A target work function among films with (0001) faces

We search 14 films with (0001) faces for a work function of 3.3 eV within 0.1 eV, calculating each candidate separately with PBEsol in Quantum ESPRESSO 7.5. Earlier calculations supply these values of the mean nearest-neighbour distance for the candidates:

\begin{tabular}{lrrr}
\hline
candidate & crystal structure & film & mean nearest-neighbour distance (Å) \\
\hline
TaNb2Ru9(0001) & P-3m1 & 13.3 Å & 2.6414 \\
TiNi3(0001) & P6\_3/mmc & 10.3 Å & 2.4502 \\
Hf(0001) & hcp & 10.0 Å & 2.9596 \\
WPb2(0001) & P6\_222 & 12.6 Å & 2.8553 \\
ScZn3(0001) & P6\_3/mmc & 8.6 Å & 2.6816 \\
La(0001) & P6\_3/mmc & 8.8 Å & 3.5311 \\
Pb(0001) & hcp & 11.7 Å & 3.3846 \\
RbBa2Sn9(0001) & – & 8 Å, Ba at the surface & 3.1517 \\
In(0001) & hcp & 10.5 Å & 3.2137 \\
Ta2Co9W(0001) & R-3m & 6.1 Å & 2.4663 \\
Zr3Al(0001) & P6\_3/mmc & 7.5 Å & 2.9636 \\
In3Ni2(0001) & P-3m1 & 5.3 Å & 2.6500 \\
Nb3Te4(0001) & P6\_3/m & 5.4 Å & 2.7188 \\
Ni(0001) & hcp & 22.1 Å & 2.4412 \\
\hline
\end{tabular}

Earlier results for films with (0001) faces show that those with a larger mean nearest-neighbour distance mostly have a smaller work function. This guides the choice among the candidates.

The first candidate is Nb3Te4(0001), with a work function of 4.5 eV. That is too high, so the next candidate has a larger mean nearest-neighbour distance: Pb(0001), at 3.3846 Å. It gives 3.8 eV. To bring the value down, the next candidate is La(0001), with a larger mean nearest-neighbour distance of 3.5311 Å. It gives 3.3 eV. This meets the target: La(0001) gives 3.3 eV.